The task is to pick, from 16 crystals that contain yttrium, the one whose volume per atom is 16.26 Å³ within 0.50 Å³. We work through the candidates one by one, using PET-OMAD-S in UPET 0.3.1. The table below gives the mean atomic mass of each candidate, which we know beforehand.

| candidate | structure | mean atomic mass (u) |
|---|---|---|
| Y3ZrB8 | P6/mmm | 37.04 |
| CaYAl8 | Cmmm | 34.48 |
| YGa3In2N6 | P3m1 | 50.98 |
| NaYZnN2 | I4mm | 41.06 |
| Y2AsP | P4/mmm | 70.93 |
| Y2InPdGe4 | P4/mmm | 86.20 |
| LaYN2 | P-1 | 63.96 |
| Y2SeO2 | P-3m1 | 57.76 |
| Y3AlGaIn3N8 | Cm | 51.25 |
| Y2Sc5N7 | C2/m | 35.76 |
| YAlSi | Cmcm | 47.99 |
| YAlGa4N6 | P3m1 | 39.90 |
| YSc2Al3N6 | P3m1 | 28.65 |
| Y2Si2O7 | C2/m | 31.45 |
| YTl | CsCl type | 146.64 |
| YAgO2 | P6_3/mmc | 57.19 |

Earlier results for crystals that contain yttrium show that those with a higher mean atomic mass mostly have a larger volume per atom. We can use this to guide our choice.

1. Starting with Y2Sc5N7, we get a volume per atom of 12.05 Å³.
2. We are below the target, so we go to LaYN2, whose mean atomic mass of 63.96 u is higher. This gives 16.32 Å³.

This is within the tolerance of the target, so this crystal is the one we were looking for.